Screening crystals that contain nitrogen by band gap

PBEsol+D3(BJ) calculations in GPAW, one candidate at a time, are used to find which of 16 crystals that contain nitrogen has a band gap of 1.0 eV to within 0.1 eV. Geometry relaxation was done separately, with r2SCAN. The mean atomic mass is already known for every candidate:

```
candidate	structure	mean atomic mass (u)
BeSiN2	Pna2_1	16.28
Al4GaP4N	Imm2	31.56
BaSrHN	Cm	59.99
Ge2PN3	P2_1	36.38
AgNO3	R3m	33.97
AlGa5N6	P31m	38.30
GaN	zinc blende	41.87
Ga3As2N	Imm2	62.17
In3As2N	Imm2	84.72
Al5P4N	Imm2	27.28
AlGa2In3N6	Cm	49.58
CuCSN	R3m	30.41
GaIn3N4	P3m1	58.78
GaSb3N4	P3m1	61.38
AlGaIn4N6	Cm	53.34
GaIn5N6	P3m1	60.66
```

Among crystals that contain nitrogen, a higher mean atomic mass has mostly gone with a smaller band gap in earlier results. The search uses this to pick candidates.

Run 1, AlGa5N6: 2.3 eV. The result is too high. Moving to a higher mean atomic mass, AlGaIn4N6 at 53.34 u gives 0.6 eV. Drawing a straight line through the last two results gives about 49.80 u for the mean atomic mass. Of those left, AlGa2In3N6 (49.58 u) is nearest: 1.0 eV. The result is close enough to 1.0 eV, and the search ends with this crystal.